The question here is which biaxial strain in the (0001) plane brings the minimum direct gap of Ca3SnI8 (P3m1) to 2.187 eV, within 0.004 eV. We answer it with rev-vdW-DF2 calculations in VASP. The possible settings are -1, -0.5, 0, +0.5 and +1 %. Runs at other values are not an option.

To begin with, a run at +1 % gives 2.145 eV.
The opening run sat at one end of the range of settings, and its value was too low. With only one direction left to explore, we move to +0.5 %, which produces 2.167 eV.
The linear estimate from the last two runs is about +0.05 %. The nearest setting to that is 0 %, and the run there gives 2.190 eV.
At 0 % the value is 2.190 eV, close enough to 2.187 eV. The search took three runs.